This search runs through 14 crystals that contain platinum, one PBE calculation in VASP 6.6.1 at a time, until a maximum zone-centre phonon frequency without LO shift of 305 cm⁻¹, within 9 cm⁻¹, turns up.

For each candidate, the table lists the mean atomic mass, which is known beforehand.

```
candidate	structure	mean atomic mass (u)
ZrPtSi2	Pmn2_1	85.62
Mg2Pt	antifluorite	81.23
LiMg2Pt	Heusler	62.66
LiSc2Pt	Heusler	72.98
LaTiPt2	Heusler	144.23
Sc2ZnPt	Heusler	87.59
CsTlPtBr3Cl3	R3m	97.60
NaPt2	cubic Laves	137.72
SrPtAs	P6_3/mmc	119.21
LuPtBi	half-Heusler	193.01
Fe3Pt	Cu3Au type	90.65
PtAs2	Pa-3	114.97
PtBi2	I4/mmm	204.35
CsKPtBr3Cl3	R3m	79.24
```

For crystals that contain platinum, earlier results link the two properties in opposite directions: where the mean atomic mass is higher, the maximum zone-centre phonon frequency without LO shift is mostly lower. That pattern steers the search. First up is LiSc2Pt, yielding 373 cm⁻¹. Too high. We turn to PtAs2, whose mean atomic mass is higher at 114.97 u, and obtain 271 cm⁻¹. A linear estimate from the last two results points to a mean atomic mass near 100.97 u. The closest candidate left is CsTlPtBr3Cl3, at 97.60 u, which yields 301 cm⁻¹. The result meets the target of 305 cm⁻¹, so this crystal is the answer.